A search of films with (100) faces for a given minimum direct gap

The task is to find a crystal with a minimum direct gap of 0.52 eV, within 0.10 eV, among 14 films with (100) faces. The minimum direct gap of each candidate is computed separately with PBEsol in Quantum ESPRESSO 7.5.

Values of mean nearest-neighbour distance for the candidates, known from earlier calculations, are given in the table.

```
candidate       crystal structure                    film  mean nearest-neighbour distance (Å)
Al2In3P5(100)               I-4m2                   4.0 Å                                2.392
ZnSiN2(100)                Pna2_1                  10.5 Å                                1.764
Sc3Al2N5(100)                C2/m                   8.8 Å                                1.993
Al6SbAsP4(100)                  –  8 Å, Sb at the surface                                2.363
Ba2CaB2O6(100)               C2/m                  12.6 Å                                1.715
Al3In2As5(100)              I-4m2                   4.1 Å                                2.450
Al2GaAsP2(100)               Imm2                  11.7 Å                                2.359
ZrSiO4(100)                 I-4m2                   9.3 Å                                1.812
Hg3Te2Se(100)               I-4m2                   9.0 Å                                2.692
In5SbP4(100)                I-4m2                   8.5 Å                                2.554
Cd4HgTe5(100)                Imm2                   6.9 Å                                2.776
HfTiO4(100)                    C2                   4.8 Å                                1.862
SiGeO4(100)               P-42_1m                   4.3 Å                                1.741
AlGa2As2N(100)               Imm2                   3.7 Å                                2.133
```

In earlier results for films with (100) faces, crystals with a larger mean nearest-neighbour distance mostly have a smaller minimum direct gap. This rule, which applies to films with (100) faces, directs the search.

A first calculation, for In5SbP4(100), yields a minimum direct gap of 0.72 eV. The value exceeds the target, so the choice moves to a larger mean nearest-neighbour distance. Hg3Te2Se(100) (2.692 Å) gives 0.46 eV. The search therefore ends with this crystal.